## Locating a target density of states at the Fermi level for Co3PtSi3Ge (Pm) by varying the biaxial strain in the (001) plane

To find the biaxial strain in the (001) plane that brings the density of states at the Fermi level of Co3PtSi3Ge (Pm) to 0.32 states/eV per atom within 0.01 states/eV per atom, a series of PBE calculations was run in VASP 6.6.1. Calculations are, however, available only at -1.2, 0, +1.2 and +2.4 %, so the answer must be drawn from these settings alone.

At +2.4 %, the calculation yields 0.41 states/eV per atom.

+1.2 % is taken next, because the first run, made at the outermost setting, returned a value that was too high and so left only one direction open. The value at +1.2 % is 0.36 states/eV per atom.

A linear estimate from the last two points places the target near +0.2 %, so the next run is at 0 %, the closest setting available. It gives 0.32 states/eV per atom.

The result lies within the tolerance, so no further runs are needed.

The runs described above are listed in the table below, in the order in which they were carried out.

```
strain (%)  DOS at the Fermi level (states/eV per atom)
2.4                                                0.41
1.2                                                0.36
0                                                  0.32
```